## The shear strain between [100] and [010] at which Ge2SeS (P2_1/m) reaches the target band gap

At which shear strain between [100] and [010] does the band gap of Ge2SeS (P2_1/m) reach 0.909 eV, within 0.005 eV? Calculations with rev-vdW-DF2 in Quantum ESPRESSO are used to find out. Calculations are available only at 0, +1.5, +3 and +4.5 %.

The first run, at 0 %, gives 0.945 eV.

A value too high at the extreme setting leaves settings on one side only. Of these, +3 % comes next. Its result is 0.910 eV. This meets the tolerance. The search is complete.